For Pb2SeS (Pmm2), the question is which strain along [010] under uniaxial stress yields a volume per atom of 28.81 Å³, within 0.02 Å³. The answer is sought through PBE calculations performed with GPAW. Results can be obtained at -0.5, 0, +0.5 and +1 %. Intermediate or additional settings are not available.

The run at 0 % returns 28.69 Å³. At this stage the result is too low. It is known that stretching a crystal usually gives it more volume. The search therefore moves to +0.5 %, where the value is 28.80 Å³. This lies within the tolerance, and the search ends here.